The aim is to find, among 9 crystals of space group P-3m1 that contain bromine, one with a formation energy of -1.442 eV/atom within 0.030 eV/atom. Candidates are calculated one by one using PET-MAD-S 1.6 in UPET.

The candidates and their volume per atom, as found in earlier calculations, are as follows.

| candidate | volume per atom (Å³) |
|---|---|
| KAuBr2 | 29.30 |
| Al2GaBr9 | 32.13 |
| Cs2CdHgBr6 | 35.53 |
| Cs2NaBr3 | 39.69 |
| SrHfBr2 | 24.78 |
| KInBr2 | 36.30 |
| CuAg2Br3 | 22.37 |
| Na2CuBr3 | 23.49 |
| KAgBr2 | 29.34 |

Earlier results for crystals of space group P-3m1 that contain bromine show that those with a larger volume per atom mostly have a lower formation energy, and this guides the choice of the next candidate.

1. First, Na2CuBr3 is calculated, giving -1.338 eV/atom.
2. Too high. The next choice is SrHfBr2, whose volume per atom of 24.78 Å³ is larger, and it yields -0.806 eV/atom.
3. Against the rule of thumb, SrHfBr2 takes the value further from the target. Clearly the volume per atom is not all that matters, and the search goes on. Since the value is too high, Cs2CdHgBr6 is tried next because of its larger volume per atom of 35.53 Å³. Its result is -1.461 eV/atom.

The value is close enough to -1.442 eV/atom, so this is the crystal required.